The question here is at which pressure the minimum direct gap of KF (rock salt) reaches 9.6 eV, within 0.1 eV. We answer it with HSE06 calculations in VASP 6.6.1. The geometry of each crystal comes from an earlier relaxation with PBEsol. Keep in mind that runs are possible only at 0, 5, 10 and 15 GPa, and at no other setting.

At 5 GPa, our first calculation comes out at 9.1 eV. The value is below the target, and one point doesn't show us the direction. A second run at 10 GPa gives 9.6 eV. This result is close enough to the target of 9.6 eV, which ends the search.